The runs below search 8 crystals of space group P4/nmm that contain tellurium for one whose Young's modulus is 79.89 GPa, allowing 2.00 GPa either way. Each run covers one candidate and uses PBEsol in the unnamed code.

Earlier calculations give the formation energy for every candidate, as shown in the following table.

```
candidate   formation energy (eV/atom)
ThSbTe                          −1.066
ThBiTe                          −0.937
NaAgTe                          −0.520
KAgTe                           −0.593
La2SbTe3                        −1.357
ThInTe                          −0.814
BaCuTe2                         −0.924
Na2Ag2TeSe                      −0.550
```

Within crystals of space group P4/nmm that contain tellurium, previous results show an opposite trend between the two properties: as the formation energy increases, the Young's modulus mostly decreases. The next candidate is chosen with this in mind. The first candidate is ThSbTe, and its Young's modulus comes out as 90.89 GPa. Too high, so the next choice is ThBiTe, whose formation energy is higher (−0.937 eV/atom). The result is 80.29 GPa. This crystal fits the search, and no further candidates are needed.